Here I looked for the pressure that gives Se2C (Pa-3) a band gap of 4.127 eV, allowing a deviation of 0.050 eV. All runs used G0W0@PBE in VASP 6.6.1. For the crystal structures, a relaxation with another method, r2SCAN+rVV10, was done first. Since the calculations can only be done at 0, 0.5, 1, 1.5 and 2 GPa, the question really comes down to which of these settings gets closest.

A first run at 0 GPa gives 4.282 eV. Starting at an extreme setting has a useful consequence here: the value was too high, so every remaining candidate lies on the same side. The next run used 1 GPa and returned 3.841 eV. Drawing a straight line through the last two results puts the target at roughly 0.35 GPa. The closest setting I could use is 0.5 GPa, and it gives 4.033 eV. No setting hits the target. The results for 0 GPa and 0.5 GPa, which are neighbours in the range, bracket 4.127 eV, but neither is within the tolerance. The closer of the two is 0.5 GPa, at 4.033 eV. A straight line between them reaches 4.127 eV at about 0.31 GPa.